Which of these 12 crystals of three elements has a Young's modulus of 200.4 GPa, within 10.0 GPa? The Young's modulus is calculated for one candidate at a time with PET-OMat-S in UPET. We have the mean nearest-neighbour distance for all candidates from earlier calculations. They are listed here.

| candidate | mean nearest-neighbour distance (Å) |
|---|---|
| ZrMoN2 (P4/mmm) | 2.23 |
| MnNi9Pt2 (Cmmm) | 2.52 |
| AlRu2Mo (Heusler) | 2.65 |
| TiCo4W (Pmma) | 2.46 |
| Mn6Ni5Pt (P2/m) | 2.52 |
| ZrTiN2 (P4/mmm) | 2.22 |
| Ag4TeS5 (I4/m) | 2.60 |
| HfNbC2 (C2/c) | 2.28 |
| VCo2Si6 (P-3m1) | 2.33 |
| AlNiCu (I4mm) | 2.48 |
| NbVO4 (I4_1md) | 1.99 |
| InNi2Bi (Pmn2_1) | 2.63 |

Earlier results for crystals of three elements show that those with a larger mean nearest-neighbour distance mostly have a lower Young's modulus. We use this to choose the next candidate.

The first candidate is HfNbC2. Its Young's modulus comes out at 429.5 GPa. The result is too high. We move to AlRu2Mo, whose mean nearest-neighbour distance is larger at 2.65 Å, and get 197.9 GPa. This is the one. No further candidates are needed.